Here the search runs over crystals, not settings: 13 crystals that contain indium, each calculated in turn with PBEsol in VASP, until one has a density of 2.9 g/cm³ within 0.1 g/cm³. Here are the candidates with their known mean atomic mass:

```
candidate,structure,mean atomic mass (u)
Ga3In5Sb5P3,Pm,93
Al4InSb5,R3m,83
MgInHC,P4/mmm,38
KNa2InF6,Fm-3m,31
In2AgAuS4,P222_1,83
In2AgAu,Pmma,134
Cs2LiInCl6,R-3m,60
In2PN,Cm,69
AlIn6Sb2As5,Cm,95
Ga2In4As5P,Cm,84
In2S3,R-3c,65
Al5In3Sb3As2P3,Pm,68
In3As2P,P3m1,88
```

For crystals that contain indium, earlier results suggest that the density is mostly higher when the mean atomic mass is higher. We let this guide the search. The first candidate is In2AgAu, with a density of 10.1 g/cm³. To come down, we choose KNa2InF6, whose mean atomic mass is lower, at 31 u. Its result is 2.9 g/cm³. This is the crystal we were looking for.